**Setting biaxial strain in the (100) plane to obtain a target volume per atom for ZrSnSe2S2 (P2/m)**

The question was which biaxial strain in the (100) plane gave ZrSnSe2S2 (P2/m) a volume per atom of 23.9 Å³, within 0.1 Å³. It was answered with calculations using PBE+D3(BJ) in GPAW 26.7.0. Only the settings -1.5, 0, +1.5 and +3 % were available for the runs.

The first run, at 0 %, gave 23.5 Å³. The current value was too low, and stretching a crystal usually gives it more volume. Accordingly, +1.5 % was chosen as the next setting. Its run gave 23.9 Å³. This met the tolerance, and no further runs were needed. In total, two runs were made.